We look for a crystal among 13 crystals of four elements with a shear modulus of 80.48 GPa, to within 5.00 GPa. Each candidate is calculated separately, using PET-OMat-S in UPET. Earlier calculations have already provided the mean nearest-neighbour distance of these candidates. They are listed here.

\begin{tabular}{lrr}
\hline
candidate & structure & mean nearest-neighbour distance (Å) \\
\hline
Ta2NbCN2 & Ima2 & 2.119 \\
Nb2IrWO8 & Cmm2 & 2.027 \\
Mg8Te2Se3S3 & P3m1 & 2.551 \\
Y3Al2InN6 & P31m & 2.041 \\
Fe2CoNiB4 & Pmc2\_1 & 1.963 \\
ZrTa2Co8Ir & Cm & 2.564 \\
In8Co2AgAu & P422 & 2.840 \\
ZrMnOsW & I-4m2 & 2.729 \\
Co4NiCu5Pt2 & Pmm2 & 2.512 \\
AlW6SiC4 & P-6m2 & 2.236 \\
HfTiV2Mo8 & Pmm2 & 2.737 \\
LuMnIn2Ni4 & R-3m & 2.598 \\
Li4CuAgAs2 & R3m & 2.608 \\
\hline
\end{tabular}

The search is guided by a trend seen in earlier results for crystals of four elements. Those with a larger mean nearest-neighbour distance mostly have a lower shear modulus. Our first calculation, for Y3Al2InN6, gives a shear modulus of 45.11 GPa. The result is below the target. We move to a crystal with a smaller mean nearest-neighbour distance, Fe2CoNiB4 at 1.963 Å, and obtain 144.08 GPa. A linear estimate based on the last two results points to a mean nearest-neighbour distance of about 2.013 Å. The nearest candidate still available is Nb2IrWO8, with 2.027 Å. It gives 82.09 GPa. This crystal therefore meets the target of 80.48 GPa, and the search is complete after three runs.